# Finding the shear strain between [110] and [001] that gives AlNi (CsCl type) a chosen mean nearest-neighbour distance

Goal: a mean nearest-neighbour distance of 2.427 Å for AlNi (CsCl type), within 0.003 Å, by choosing the shear strain between [110] and [001]. Method: LDA, run in CP2K 2026.2. Only the settings 0, +1.5, +3 and +4.5 % are open to us.

The starting point is 0 %. There the value is 2.444 Å. The first run used an extreme setting. Its value is too high. Only settings on one side remain. The next run uses +3 %. It gives 2.410 Å. By a linear estimate, the target lies at about +1.5 %. The nearest setting available is +1.5 %, which yields 2.427 Å. This falls within the tolerance. No further runs are needed.